Using WC in FLEUR, I calculate the band gap of one candidate at a time until one of 11 crystals of space group R3m that contain tellurium reaches 0.4 eV, within 0.1 eV. The crystal structures used here had already been relaxed with PBEsol.

The following list shows the mean atomic mass of all candidates, which is available before the search begins.

| candidate | mean atomic mass (u) |
|---|---|
| MgZnTe2 | 86.22 |
| GeTe | 100.11 |
| CdSnTeSe | 109.42 |
| CdPbTeS | 119.82 |
| NbAu3Te3Se | 143.20 |
| ZnPbTeS | 108.06 |
| Mg2TeS | 52.07 |
| InCdAsTe | 107.44 |
| Sn4TeSeS6 | 72.81 |
| Ca2TeSe | 71.68 |
| HgPbTeS | 141.86 |

Earlier results on crystals of space group R3m that contain tellurium link a higher mean atomic mass to a smaller band gap in most cases, and I rely on that when picking candidates. For MgZnTe2, the first crystal I calculate, the result is 1.3 eV. Since the value is too high, I choose a crystal with a higher mean atomic mass, namely CdPbTeS at 119.82 u. Its result is 0.2 eV. If I draw a straight line through the last two results, the target falls at a mean atomic mass of about 113.71 u. The closest remaining candidate is CdSnTeSe, at 109.42 u, and it yields 0.0 eV. With CdSnTeSe the value moved the wrong way, which shows that the mean atomic mass is not the only thing that matters. The search goes on. To bring the value up, I go to a crystal with a lower mean atomic mass: GeTe (100.11 u). It gives 0.4 eV. So this is the crystal the search was after, and I stop here.